**Crystals that contain lithium: a search by maximum zone-centre phonon frequency without LO shift**

In this exercise I search 9 crystals that contain lithium for a maximum zone-centre phonon frequency without LO shift of 350 cm⁻¹, within 10 cm⁻¹, calculating one candidate at a time with PET-OMat-S in UPET 0.3.1.

From earlier calculations I already know the bulk modulus of every candidate:

| candidate | bulk modulus (GPa) |
|---|---|
| Li4InAgSn2 (R-3m) | 37.2 |
| BaCaLi2Sb2 (P-3m1) | 32.8 |
| NaLi2As (Heusler) | 33.4 |
| LiIn2AgTe4 (I-4) | 27.1 |
| Li3Ti2Ir3B (R3m) | 140.9 |
| Li6SeC (P-6m2) | 35.8 |
| Li2MnCoP2 (P-4m2) | 72.0 |
| LiMgBi (P4/nmm) | 35.9 |
| Li2HfCoP2 (P-4m2) | 60.7 |

I choose the candidates using a trend from earlier results: among crystals that contain lithium, the maximum zone-centre phonon frequency without LO shift is mostly higher where the bulk modulus is higher.

The first candidate is NaLi2As, and its maximum zone-centre phonon frequency without LO shift comes out as 318 cm⁻¹. Too low. The next candidate should have a higher bulk modulus, so I pick Li4InAgSn2 (37.2 GPa), which gives 329 cm⁻¹. I need a higher value, so I go to a crystal with a higher bulk modulus. For Li2MnCoP2, with 72.0 GPa, I get 401 cm⁻¹. This is too high, so I take a crystal with a lower bulk modulus next: Li2HfCoP2, whose bulk modulus is 60.7 GPa. It gives 358 cm⁻¹. It matches the target of 350 cm⁻¹ within the tolerance, so this is the crystal I was looking for.